### Pressure and the lattice parameter b of AlB3N4 (Imm2)

For AlB3N4 (Imm2), the question was at which pressure its lattice parameter b would equal 12.708 Å, within 0.070 Å. It was answered with PBE+D3(BJ) calculations run in VASP. The calculations could be set up only at the following settings: 0, 1.5, 3 and 6 GPa.

The first calculation was done at 0 GPa and gave 13.252 Å.
The value so far was too high. Since pressure usually shortens the lattice parameters, the next run used 1.5 GPa, which gave 12.715 Å.
Since this lay within the tolerance, the search was complete.